We search 11 films that contain arsenic for an electron affinity of 3.370 eV, allowing 0.040 eV. One candidate at a time is calculated with PBE0@PBE in GPAW. The crystal structures had been relaxed with LDA before these calculations.

Before the search, the band gap of each candidate is known from previous calculations, as listed below.

\begin{tabular}{lrrr}
\hline
candidate & crystal structure & film & band gap (eV) \\
\hline
B3SbAsP(11-20) & P3m1 & 6.8 Å & 1.6 \\
In5Sb3As2(110) & – & 11 Å, As at the surface & 1.6 \\
Ga2InAs3(100) & Imm2 & 4.1 Å & 2.9 \\
In2SbAs(110) & – & 9 Å, As at the surface & 1.8 \\
ZnGeAs2(110) & I-42d & 7.9 Å & 1.6 \\
Al2InAs3(100) & I-4m2 & 8.2 Å & 2.3 \\
Al3Sb2As(010) & Imm2 & 12.7 Å & 1.8 \\
AlGaSbAs(11-20) & R3m & 8.3 Å & 2.0 \\
Ga3AlAs4(010) & Cm & 9.9 Å & 2.6 \\
Al3GaSbAs3(010) & Cm & 4.1 Å & 3.0 \\
LiBeAs(001) & P4/nmm & 18.2 Å & 2.4 \\
\hline
\end{tabular}

Guide for the search: in earlier results for films that contain arsenic, a larger band gap mostly came with a smaller electron affinity. For the first candidate, B3SbAsP(11-20), the result is 4.098 eV. The value exceeds the target. A crystal with a larger band gap is next, AlGaSbAs(11-20) with 2.0 eV, and it gives 3.543 eV. The result is too high. With a larger band gap of 2.3 eV, Al2InAs3(100) is next and gives 3.550 eV. The step to Al2InAs3(100) went the wrong way, contrary to the rule of thumb. The band gap is only part of the picture. We need a lower result, which points to a larger band gap. Ga3AlAs4(010), with 2.6 eV, gives 3.353 eV. This crystal is the one sought, and the search ends.